# Adjusting biaxial strain in the (001) plane to reach a chosen volume per atom in Al5Co2NiCu2 (P4mm)

This search varies the biaxial strain in the (001) plane for Al5Co2NiCu2 (P4mm). The target volume per atom is 12.143 Å³, within 0.010 Å³. Each run is a calculation with PBEsol in VASP. Calculations can be done at -1.5, -0.75, 0, +0.75 and +1.5 % and at no other setting.

Run 1 is at -0.75 %. It gives 11.928 Å³. Result so far: too low. From physics, stretching a crystal usually gives it more volume. The search therefore continues with 0 %, which gives 12.003 Å³. The last two runs define a straight line. It meets the target near +1.40 %. The closest setting is +1.5 %, which gives 12.146 Å³. The target 12.143 Å³ is met within the tolerance. The search ends here.